### Search among crystals of space group R-3m for a given maximum zone-centre phonon frequency without LO shift

We search 14 crystals of space group R-3m for a maximum zone-centre phonon frequency without LO shift of 190.9 cm⁻¹, within 30.0 cm⁻¹. One candidate is calculated at a time, with SevenNet-l3i5+D3(BJ) in SevenNet. Earlier calculations give the volume per atom of every candidate. The values are listed below.

```
candidate   volume per atom (Å³)
K2BrCl                      32.9
BiSbTeSe2                   28.9
LiN3                        10.9
NaVO2                       10.7
Ge5SnN8                     10.7
Sc5Al3N8                    10.1
KNaI2O8                     16.9
MgI2                        33.9
LiBiO2                      13.2
Li3AgBr4                    20.8
ScAuO2                      13.9
Sc3Zn2AlO8                  11.3
As                          21.3
HfSi5N8                      9.1
```

Earlier results for crystals of space group R-3m show that those with a larger volume per atom mostly have a lower maximum zone-centre phonon frequency without LO shift. This guides the choice.

The first candidate is K2BrCl. Its maximum zone-centre phonon frequency without LO shift comes out as 146.8 cm⁻¹. This is too low. So a crystal with a smaller volume per atom is next: BiSbTeSe2, with 28.9 Å³. It gives 185.3 cm⁻¹. The search is complete. This is the crystal it was looking for.